# Looking among crystals that contain oxygen for one with a given effective hole mass

Out of 8 crystals that contain oxygen, which one has an effective hole mass of 0.578 mₑ within 0.050 mₑ? Candidates are calculated one at a time with BEEF-vdW in VASP 6.6.1 to answer this. The geometries used here come from an earlier relaxation with HSE06.

From earlier calculations, the band gap of each candidate is already known:

| candidate | structure | band gap (eV) |
|---|---|---|
| Ba3MoO6 | C2/m | 2.130 |
| LaBiTeO2 | I4mm | 0.916 |
| Ca2Ti2SO5 | Fmm2 | 2.318 |
| Ti3SiO8 | P3m1 | 3.417 |
| TiSi3O8 | P3m1 | 4.323 |
| Ag2HgSiTe2SeO | Cm | 0.398 |
| La2MgHfO6 | R-3 | 4.119 |
| Ag2HgSiSe3O | Cm | 0.314 |

For crystals that contain oxygen, earlier results show that the effective hole mass is mostly larger where the band gap is larger, so the search follows that trend.

1. First up is Ca2Ti2SO5, with a result of 2.994 mₑ.
2. As the result lies above the target, the search continues with Ag2HgSiSe3O, where the band gap is smaller at 0.314 eV, and obtains 0.599 mₑ.

This crystal fits the requirement, so no further candidates need to be checked.